In this example we search for a value of the biaxial strain in the (001) plane. At that value, the phonon-limited electron mobility at 300 K in the strained plane of SnO2 (rutile) should be 283 cm²/(V s), give or take 1 cm²/(V s). We use PBEsol in Quantum ESPRESSO for every run. The mobility also draws on other calculations: HSE06 bands from VASP, and GGA electron–phonon couplings from Quantum ESPRESSO. Keep in mind that only a few settings are available. They are -1.5, -1, -0.5 and 0 %.

First we try -1.5 %. We obtain 272 cm²/(V s). A result that is too low at the outermost setting leaves only one direction open. The subsequent run therefore used -1 %, for which the value was 276 cm²/(V s). From the last two runs, a linear estimate gives about -0.12 %. The nearest available setting is 0 %. It yields 291 cm²/(V s). The last two runs define a straight line. That line hits the target near -0.53 %. We run at -0.5 %, the nearest setting, and obtain 283 cm²/(V s). This value lies within the tolerance. The search ends after four runs.